## Picking one of the crystals that contain magnesium by its minimum optical phonon frequency

Question: which of 9 crystals that contain magnesium reaches a minimum optical phonon frequency of 35 cm⁻¹, within 4 cm⁻¹? Candidates are taken one by one and calculated with PBE+D3 in VASP. The table below gives the known mean atomic mass of each candidate.

```
candidate        mean atomic mass (u)
MgF2 (fluorite)                 20.77
Mg3ZnO4 (Cmmm)                  25.29
Mg3Sb2 (P-3m1)                  63.29
Mg3ZnS4 (Cmmm)                  33.32
Mg3As2 (P-3m1)                  44.55
Mg3P2 (P-3m1)                   26.97
Mg3Bi2 (P-3m1)                  98.17
MgTe (wurtzite)                 75.95
MgGeN2 (P3m1)                   31.24
```

Earlier results for crystals that contain magnesium show that those with a higher mean atomic mass mostly have a lower minimum optical phonon frequency. This guides the choice of the next candidate.

We start with Mg3P2. Its minimum optical phonon frequency comes out as 158 cm⁻¹. Since the value lies above the target, we take Mg3Sb2, whose mean atomic mass is higher at 63.29 u. Its result is 74 cm⁻¹. From the last two results, a straight line meets the target at a mean atomic mass of roughly 80.15 u. Among those left, MgTe is nearest with 75.95 u, and its result is 37 cm⁻¹. Since this lies within the tolerance, the search ends with this crystal.